Using PET-OMat-S in UPET, we search for the biaxial strain in the (001) plane at which TaNbO5 (Pmn2_1) has a volume per atom of 14.50 Å³, to within 0.05 Å³. Calculations are available only at -3, -1.5, 0, +1.5 and +3 %.

Starting at 0 %, we obtain 14.40 Å³. The value so far is too low. Since stretching a crystal usually gives it more volume, the next run used +1.5 %, which gave 14.65 Å³. Neither 0 % nor +1.5 % reaches 14.50 Å³ within the tolerance, although the two neighbouring settings bracket it. A linear fit through both results gives about +0.6 %. The best available setting is 0 %, with 14.40 Å³.